Searching films that contain calcium for a crystal with a wanted ionisation energy

Using VASP with PBE, we calculate the ionisation energy of 13 films that contain calcium, one at a time, until one reaches 6.30 eV within 0.20 eV.

From earlier calculations, the candidates have the following values of band gap.

```
candidate,crystal structure,film,band gap (eV)
SrCaAl4Si4(11-20),–,"8 Å, Sr at the surface",0.3
Sr3Ca6BiSb2P3(110),–,"9 Å, Sb at the surface",0.3
SrCaCu2Sb2(11-20),P-3m1,6.8 Å,0.3
CaV2O6(010),C2/m,7.3 Å,2.9
Ca2Zn2SeS3(11-20),P3m1,10.4 Å,2.3
Ca4AsPI2(010),C2/m,8.7 Å,1.4
NaCaLaI6(11-20),P312,7.9 Å,2.5
CaMg2ZnO4(001),–,"9 Å, Ca at the surface",1.2
CaHfPN(11-20),R3m,5.3 Å,1.3
Ca4TeCI2(010),C2/m,4.2 Å,1.0
CaClF(11-20),P6_3/mmc,7.8 Å,5.3
CaZnF4(001),I4_1/a,5.6 Å,5.0
CaZn2As2(10-11),P-3m1,6.4 Å,0.9
```

Among films that contain calcium, a larger band gap has mostly gone with a higher ionisation energy in earlier results. We use this to pick candidates. Our first calculation, for Sr3Ca6BiSb2P3(110), yields 3.55 eV. The value is too low, and CaV2O6(010), having a larger band gap of 2.9 eV, is therefore examined. It gives 7.22 eV. By a linear estimate the target lies at a band gap of about 2.2 eV. Ca2Zn2SeS3(11-20) (2.3 eV) is the nearest candidate left and gives 5.04 eV. A straight line through the last two results puts the target at a band gap of about 2.6 eV. The closest remaining candidate is NaCaLaI6(11-20) (2.5 eV), which gives 6.35 eV. This is the crystal we were after, which completes the search.